## Searching among sheets that contain sulfur for a target effective electron mass

Among 12 sheets that contain sulfur, we look for an effective electron mass of 0.252 mₑ, within 0.020 mₑ, by computing one candidate at a time with PBEsol in Quantum ESPRESSO. The following table collects the minimum direct gap of each candidate as obtained in earlier calculations.

| candidate | minimum direct gap (eV) |
|---|---|
| GaSBr | 1.524 |
| Sn4SeS7 | 1.367 |
| Pb4TeSeS2 | 1.133 |
| Sc2Pb2S5 | 1.377 |
| GeSn2Se3S3 | 1.057 |
| W3TeS5 | 1.815 |
| HfSn2Se3S3 | 0.925 |
| Ge4TeSeS2 | 0.920 |
| Sc2Ge2S5 | 0.854 |
| Al2GaIn3S6 | 2.145 |
| MgSnP2S6 | 2.277 |
| Mo3TeS5 | 1.695 |

In earlier results for sheets that contain sulfur, crystals with a larger minimum direct gap mostly show a larger effective electron mass. The search relies on this trend. We start with Mo3TeS5 and obtain an effective electron mass of 0.706 mₑ. This is too high, so we turn to a crystal with a smaller minimum direct gap: Sc2Ge2S5, with a minimum direct gap of 0.854 eV, gives 0.243 mₑ. This makes it the crystal sought, and the search stops here.